**A crystal with a chosen longitudinal speed of sound among crystals of three elements**

I ask which of 14 crystals of three elements has a longitudinal speed of sound of 6.524 km/s, within 0.100 km/s, and calculate the longitudinal speed of sound for one candidate at a time with PBEsol in GPAW 26.7.0. From earlier calculations, the candidates have the mean nearest-neighbour distances shown here.

```
candidate     structure  mean nearest-neighbour distance (Å)
YAlN2              R-3m                                 2.20
CoNiPt2          I4/mmm                                 2.62
InNiSn     half-Heusler                                 2.65
ScInN2              R3m                                 2.10
Y3InN             Pm-3m                                 2.57
Cu4BrCl3          P-43m                                 2.32
Lu3TlC            Pm-3m                                 2.55
ZrHf3N4           P-6m2                                 2.26
Zn2TeSe           P-4m2                                 2.50
NaLi2As         Heusler                                 2.77
ZnCuAs     half-Heusler                                 2.52
MgHg2Te3          I-4m2                                 2.80
GaAgTe2           P-4m2                                 2.67
Zn3PbTe4          Pm-3m                                 2.94
```

I choose candidates with the help of earlier results for crystals of three elements: in these, the mean nearest-neighbour distance and the longitudinal speed of sound mostly move in opposite directions, so a larger mean nearest-neighbour distance points to a lower longitudinal speed of sound.

1. The first candidate is CoNiPt2, and its longitudinal speed of sound comes out as 4.996 km/s.
2. The value falls short of the target. Next comes ZrHf3N4, with a smaller mean nearest-neighbour distance of 2.26 Å, and it gives 6.468 km/s.

The search is complete after two runs, since this is the crystal sought.